Band gap of Re3Te2Se2Br (single layer) as a function of biaxial strain in its plane

Calculations with revTPSS in VASP are used to find the biaxial strain in its plane that gives Re3Te2Se2Br (single layer) a band gap of 0.991 eV, with a tolerance of 0.007 eV. The crystal structures had been relaxed with PBE before these calculations. Runs are available at 0, +0.5, +1 and +1.5 % and at no intermediate or further settings.

The first run, at 0 %, gives 0.903 eV. The first run used a setting at one end of the available range, and the result was too low. Only settings on one side are therefore left, and +1 % was run next. It gave 0.992 eV.

This is sufficiently close to the target of 0.991 eV, so the search ends after two runs. Interpolated between the calculated points, the setting for exactly 0.991 eV is about +0.989 %.